## Selection by formation energy within a set of crystals of space group Cm that contain selenium

This search covers 16 crystals of space group Cm that contain selenium. The target is a formation energy of -0.63 eV/atom, within 0.03 eV/atom. PBEsol calculations in VASP are run for one candidate at a time. Each candidate's mean atomic mass is already known. The table below shows these values.

| candidate | mean atomic mass (u) |
|---|---|
| SbAs3Te3Se3 | 96.62 |
| Zn4SeS3 | 54.58 |
| Mg6Te5Se | 71.90 |
| CsRb3Se6 | 86.31 |
| Mg3Cd3SeS5 | 54.12 |
| Ge3SnSe3S5 | 61.15 |
| ZnCd5SeS5 | 72.23 |
| Ge6TeSe5 | 79.85 |
| Zn3HgTe2Se2 | 101.23 |
| Na2ZnSnSe3S | 62.38 |
| ZnCd5TeSe5 | 95.82 |
| Cu2HgSnTeSeS2 | 89.64 |
| Mg2ZnCd3Te2Se4 | 85.19 |
| LiCrSeS | 42.49 |
| LiSbSe2 | 71.66 |
| GeSnSb2Te3Se2 | 108.40 |

Among crystals of space group Cm that contain selenium, a higher mean atomic mass mostly goes with a higher formation energy. The search uses this rule to choose the next candidate.

The calculation for ZnCd5TeSe5 comes first. It yields -0.53 eV/atom.

This is too high. A crystal with a lower mean atomic mass is next: Cu2HgSnTeSeS2, with 89.64 u. It gives -0.24 eV/atom.

Cu2HgSnTeSeS2 does not follow the rule of thumb. Its result lies further from the target, so other factors besides mean atomic mass matter. We are above the target and go to a lower mean atomic mass: the calculation for Na2ZnSnSe3S, with a mean atomic mass of 62.38 u, yields -0.72 eV/atom.

The target is estimated at a mean atomic mass of about 67.49 u by a straight line through the last two points, and LiSbSe2, with 71.66 u, is the closest remaining choice. It gives -0.63 eV/atom.

The tolerance is met by this crystal. The search took four runs in total.